Choice of biaxial strain in the (010) plane to reach a specified mean nearest-neighbour distance for GaIn3Ag3Au (Amm2)

The question addressed here is which biaxial strain in the (010) plane gives GaIn3Ag3Au (Amm2) a mean nearest-neighbour distance of 2.9061 Å, to within 0.0020 Å. Runs are carried out with PET-OMat-S in UPET 0.3.1. Calculations can be run only at the following settings: -3, -2, -1 and 0 %.

A first calculation at 0 % returns 2.9279 Å.

The value so far is too high. Since stretching a crystal usually moves its atoms apart, the next setting lies on the side this indicates, and -2 % gives 2.9060 Å.

The target is reached to within tolerance, and the search ends.